### Selecting from crystals that contain barium by minimum direct gap

Calculations with HSE06 in VASP, done for one candidate at a time, are used to find which of 11 crystals that contain barium has a minimum direct gap of 1.03 eV, within 0.10 eV. Before these calculations, all structures had been relaxed with PBEsol.

Already available for all candidates is the mean atomic mass, listed here.

| candidate | structure | mean atomic mass (u) |
|---|---|---|
| BaZnAsF | P4/nmm | 74 |
| BaLi2MgAsPO8 | P3 | 29 |
| BaLiAs | P-6m2 | 73 |
| BaTiAg2Se4 | I222 | 90 |
| Ba3ZrTi2O9 | Pmm2 | 50 |
| BaSrTi2O6 | Fm-3m | 42 |
| BaAl2SnO6 | R32 | 41 |
| Ba3Pb2O7 | I4/mmm | 78 |
| BaSn2PbO6 | I4mm | 68 |
| BaCa2Sb2 | P-3m1 | 92 |
| BaSrZrTiO6 | F-43m | 46 |

Guiding the choice is a trend seen in earlier results for crystals that contain barium: a higher mean atomic mass mostly goes with a smaller minimum direct gap.

The search begins with BaSn2PbO6, which gives 2.71 eV. The next candidate, BaTiAg2Se4, has a higher mean atomic mass (90 u), as the last result was too high. It gives 0.80 eV. Since the result is too low, the next candidate has a lower mean atomic mass. BaZnAsF, with 74 u, gives 1.07 eV. That is close enough to 1.03 eV, so the search stops after three runs.